This section seeks the shear strain between [100] and [001] at which BaTiO3 (Amm2) attains a maximum zone-centre phonon frequency without LO shift of 547.3 cm⁻¹, to within 0.7 cm⁻¹, using r2SCAN as implemented in the unnamed code. Calculations are available only at 0, +1.12, +2.25 and +3.38 %, so the answer can be given only in terms of these settings.

At +1.12 %, the initial run produces 548.6 cm⁻¹. The value lies above the target, but one run alone cannot show which way to go, and a second run at 0 % therefore follows. It gives 545.1 cm⁻¹. At this point the search stops without success. The results for 0 % and +1.12 % enclose the target of 547.3 cm⁻¹, yet these neighbouring settings both miss the tolerance. Of the two, +1.12 % comes closest with 548.6 cm⁻¹, and a linear estimate between them puts the target at approximately +0.7 %.